### The maximum zone-centre phonon frequency without LO shift of NbAlO4 (Cmmm) as a function of biaxial strain in the (001) plane

At which biaxial strain in the (001) plane does NbAlO4 (Cmmm) reach a maximum zone-centre phonon frequency without LO shift of 797 cm⁻¹, within 3 cm⁻¹? We answer this with PBE calculations in VASP. Any run has to use one of -1, 0, +1 and +2 %.

Starting at +2 %, the calculation yields 757 cm⁻¹.

Because the first run already sat at one end of the range and came out too low, the search can only move to one side. With 0 %, the result is 799 cm⁻¹. The target of 797 cm⁻¹ is thus met within the tolerance after two runs.